### Finding the strain along [111] under uniaxial stress that gives Li2Se (antifluorite) the wanted lattice thermal conductivity at 300 K

For Li2Se (antifluorite), we search for the strain along [111] under uniaxial stress that gives a lattice thermal conductivity at 300 K of 10.20 W/(m K) within 0.10 W/(m K), calculating each setting with PBEsol in ABINIT. Keep in mind that calculations are available only at -2, -1, 0, +1 and +2 %, so the answer has to be one of these settings.

We start at 0 % and obtain 10.75 W/(m K). Since the result lies above the target and a single run shows no trend, we add a run at −1 %. It gives 11.19 W/(m K).

Drawing a straight line through the last two results, we expect the target at about +1.3 %. The nearest setting we can use is +1 %, and it gives 10.15 W/(m K). That is close enough to the target of 10.20 W/(m K), and the search ends after three runs.